The pressure at which LiI (rock salt) reaches a target minimum direct gap

The minimum direct gap of LiI (rock salt) is calculated at several values of pressure with G0W0@PBE in VASP, until it reaches 6.558 eV to within 0.030 eV. The geometries come from an earlier relaxation with PBE. Results can only be obtained for 0, 1, 2, 3 and 4 GPa.

The search begins at 0 GPa, which gives 6.029 eV. With the first result too low at an end of the range, only one side of the settings was left to try. Setting 1 GPa came next and yielded 6.198 eV. A straight line through the last two runs reaches the target at about 3.1 GPa. The nearest available setting is 3 GPa, which gives 6.502 eV. The last step went the right way but not far enough, so the next run is at 4 GPa. It gives 6.569 eV. As this is within the tolerance around the target, the search ends.